## Candidates for a target minimum direct gap among crystals of three elements

The task is to find which of 10 crystals of three elements has a minimum direct gap of 3.3 eV, within 0.2 eV. Single-candidate runs with PBEsol0 in VASP are used.

The candidates and their volume per atom, taken from earlier calculations:

```
candidate  structure  volume per atom (Å³)
Ga3InP4        P-43m                21.026
Mg2CdO3       I4/mmm                10.622
Ga3InAs4       P-43m                23.379
CaSiAs2        I-42d                23.397
Sc6AsN5         P31m                15.477
Al6AsN5         P31m                11.688
In6AsN5         P31m                16.670
Mg2ZnO3       I4/mmm                 9.243
Ga3InSb4       P-43m                29.271
MgSiAs2        I-42d                22.859
```

Earlier results for crystals of three elements show that those with a larger volume per atom mostly have a smaller minimum direct gap. This guides the choice of candidates.

Run 1: Al6AsN5, minimum direct gap 4.8 eV.

Above target, so the next choice is In6AsN5, with a larger volume per atom of 16.670 Å³. It yields 1.1 eV.

A straight line through the last two results puts the target at a volume per atom of about 13.708 Å³. Of the remaining candidates, Sc6AsN5 comes nearest (15.477 Å³). It gives 3.4 eV.

With a deviation from 3.3 eV inside the tolerance, this crystal is the one sought.